# CeO2 (fluorite): setting the volume per atom by biaxial strain in the (001) plane

The question is which biaxial strain in the (001) plane brings the volume per atom of CeO2 (fluorite) to 13.72 Å³, within 0.02 Å³. Calculations with r2SCAN in GPAW answer it. Runs are possible only at 0, +0.75, +1.5 and +2.25 %.

Starting at 0 % yields 13.44 Å³.

So far the result is too low. Since stretching a crystal usually gives it more volume, the next setting is +1.5 %. It gave 13.73 Å³.

This meets the target of 13.72 Å³ within the tolerance. The search stops after two runs.

Exactly 13.72 Å³ corresponds to about +1.448 %, by interpolation between runs.